Selection of films with (100) faces by ionisation energy

The task is to identify which of 11 films with (100) faces has an ionisation energy of 4.98 eV, within 0.10 eV. The ionisation energy is calculated for one candidate at a time with PBEsol in GPAW.

The table below lists the band gap of each candidate, as known from earlier calculations.

```
candidate,crystal structure,film,band gap (eV)
NaGeNO(100),Pca2_1,8.4 Å,2.25
Ga3SbAs2(100),Imm2,8.2 Å,0.81
Si3Sn(100),Pmma,"4.0 Å, H-capped",1.81
SiO2(100),P4_12_12,5.0 Å,5.75
NbVBi2O8(100),I-4m2,3.7 Å,3.28
Zn5Te4Se(100),I-4,14.2 Å,1.21
CsAuBr3(100),I4/mmm,3.8 Å,0.51
BaZnSO(100),Cmcm,9.8 Å,2.01
PbCl2(100),Pnma,15.1 Å,2.81
Bi2SeO2(100),I4/mmm,7.7 Å,1.40
PbBrF(100),P4/nmm,8.3 Å,3.26
```

Among films with (100) faces, a larger band gap has in earlier results mostly gone with a higher ionisation energy. The choice of candidates is guided accordingly. A first calculation, for NaGeNO(100), gives 5.53 eV. With the result too high, a candidate with a smaller band gap is selected, namely Bi2SeO2(100) at 1.40 eV. It yields 4.90 eV. The target is met by Bi2SeO2(100), at 4.90 eV. In total, two runs were required.